**Setting the biaxial strain in the (0001) plane to reach a chosen band gap in TiSiC2 (P3m1)**

The aim is to find the biaxial strain in the (0001) plane that gives TiSiC2 (P3m1) a band gap of 1.02 eV, to within 0.01 eV. We run calculations with PBEsol in GPAW to find it. The runs are limited to -1, 0, +1 and +2 %.

At 0 %, the first run gives 1.10 eV. That is too high. To find out which way to go, we make a second run at +2 %. The result is 1.16 eV. The direction of the last step was wrong. A run at -1 %, on the other side, gives 1.03 eV. This is within the tolerance of the target, so the search ends.